### Reaching a target density for BaTe (rock salt) by adjusting the biaxial strain in the (001) plane

Our task concerns BaTe (rock salt). We look for the biaxial strain in the (001) plane at which its density is 5.163 g/cm³, within 0.020 g/cm³. The calculations use PBEsol and run in Quantum ESPRESSO 7.5. Keep in mind that only a few settings are available. They are -2, -1, 0, +1 and +2 %.

We begin at 0 %. The first run gives 5.247 g/cm³. The current value is too high. Here the physics helps, since stretching a crystal usually lowers its density. The next setting is therefore +1 %. It gives 5.155 g/cm³. This value lies within the tolerance. The search ends after two runs.